Which pressure gives AlRh (CsCl type) a density of 8.25 g/cm³ within 0.02 g/cm³? Calculations with r2SCAN in GPAW answer this. Calculations are available only at 0, 2.5, 5, 7.5 and 10 GPa.

The search begins at 10 GPa, with a result of 8.43 g/cm³. Because pressure raises the density, a value that is too high points to 7.5 GPa as the next setting. That run gives 8.34 g/cm³. A straight line through the two latest results crosses the target at roughly 5.0 GPa. With 5 GPa as the nearest available setting, the run gives 8.26 g/cm³. That matches the target of 8.25 g/cm³ within the tolerance, and the search stops here.